Which of 10 crystals of space group P-43m has an estimated Vickers hardness of 4.77 GPa, within 0.30 GPa, is determined with MACE-MPA-0 in MACE 0.3.16, the estimated Vickers hardness being calculated for one candidate at a time. Earlier calculations give the following values of the volume per atom for the candidates.

```
candidate,volume per atom (Å³)
GaB3Sb4,20.812
B4As3P,13.292
Sn5C3,20.359
Al4As3P,22.646
InB3N4,8.141
Ga4As3P,22.890
Ga4AsP3,21.542
Al4SbAs3,24.729
In4As3P,28.873
AlIn3N4,14.504
```

Earlier results for crystals of space group P-43m show that a larger volume per atom mostly goes with a lower estimated Vickers hardness. This is used to guide the choice.

1. Al4As3P is calculated first and yields 5.79 GPa.
2. As the value is too high, Al4SbAs3 is calculated next, its volume per atom being larger at 24.729 Å³. The result is 4.60 GPa.

The target is met by this crystal, so no further candidates are examined.